The question is at which biaxial strain in the (111) plane the in-plane stress of SiC (zinc blende) reaches -13.5 GPa, within 1.0 GPa. Calculations with PBEsol in Quantum ESPRESSO 7.5 are used to answer it. Calculations could be carried out only at the following settings: -2, -1, +1 and +2 %.

The series began at +2 %, with a result of 10.9 GPa. Given that more stretching needs more tensile stress, a value that is too high indicates on which side the next setting should lie. Accordingly, -1 % was chosen and gave -6.2 GPa. A straight line through the last two runs reaches the target at about -2.3 %. The nearest available setting, -2 %, gave -12.9 GPa. The target is thus met within the tolerance, and the search concludes.